The question here is which share of Nb replaced by Ta brings the band gap of LiNbO3 (R3c) to 5.016 eV within 0.020 eV. It is answered with HSE06 calculations in VASP. The calculations used crystal structures that had been relaxed beforehand with r2SCAN. At settings other than 0, 25, 50, 75 and 100 %, no runs could be done.

A first run at 100 % results in 5.325 eV. With the first run at the limit of the range and its value too high, only the settings on the far side were left to try. 75 % came next and gave 5.094 eV. The value approached the target but did not reach it, so 25 % is tried next and gives 4.933 eV. The last two runs give a linear estimate of about 51 %. The nearest setting to this is 50 %, where the result is 5.014 eV. This is within the tolerance, so the search ended after four runs.